Calculations with LDA (VWN) in FLEUR MaX-R8.1 were used to find at which strain along [001] under uniaxial stress the minimum direct gap of NbAlO4 (Cmmm) came to 1.508 eV, within 0.007 eV. Structural relaxation had been carried out earlier with a different method, LDA. At no setting other than 0, +1, +2 and +3 % was a run possible.

The first run, at 0 %, gave 1.409 eV.

At the outermost setting, the first run had returned a value below the target. The search continued on the one remaining side with +1 %, which gave 1.461 eV.

From the last two runs, a linear estimate placed the target at roughly +1.9 %. The nearest setting available was +2 %, which gave 1.508 eV.

The target of 1.508 eV was thereby met within the tolerance, and the search ended after three runs.